### Which of the crystals that contain yttrium reaches the wanted effective electron mass

Calculations with PBE in FLEUR are used to find which of 12 crystals that contain yttrium has an effective electron mass of 0.43 mₑ. Candidates are taken one by one, and a deviation of up to 0.03 mₑ is accepted. The structures come from an earlier relaxation with PBEsol. Earlier calculations give the band gap for each candidate, as listed below.

\begin{tabular}{lrr}
\hline
candidate & structure & band gap (eV) \\
\hline
LaYO3 & P3m1 & 4.1 \\
YGa2InO6 & P-3m1 & 2.0 \\
LuYSc2O6 & P4/mmm & 2.5 \\
YOF & R-3m & 5.1 \\
YAlAsP & R3m & 1.4 \\
YGaN2 & P-4m2 & 0.5 \\
LuYO3 & P3m1 & 4.3 \\
LuYAl2O6 & P4/mmm & 3.0 \\
YAlIn2N4 & Pm & 0.8 \\
KYS2 & R-3m & 2.3 \\
Y2InN3 & P-3m1 & 1.3 \\
Y4InN5 & R-3m & 0.7 \\
\hline
\end{tabular}

In crystals that contain yttrium, as earlier results show, the effective electron mass mostly rises with the band gap: a larger band gap goes with a larger effective electron mass. This guides the search.

First comes Y4InN5, with an effective electron mass of 0.32 mₑ. Too low. The search moves to a larger band gap and takes Y2InN3 (1.3 eV). Its result is 0.42 mₑ. That matches the target of 0.43 mₑ, so this is the crystal sought. The search stops here.